### Dependence of the band gap of GaBN2 (Aem2) on the pressure

At what pressure does the band gap of GaBN2 (Aem2) come to 2.22 eV, within 0.02 eV? To find out, calculations were run with LDA in CP2K 2026.2. The crystal structures were relaxed beforehand with a different method, r2SCAN+rVV10. Calculations are available only at the settings 0, 1, 2 and 4 GPa.

A first calculation at 0 GPa gives a value of 2.63 eV. First run: extreme setting, value too high. Only the settings on one side remain, so 1 GPa comes next. Result: 2.51 eV.

From the last two runs, a linear estimate puts the target at roughly 3.4 GPa. At 4 GPa, the nearest setting available, the result is 2.23 eV. Since this value is within the tolerance of the target value, no further runs are needed.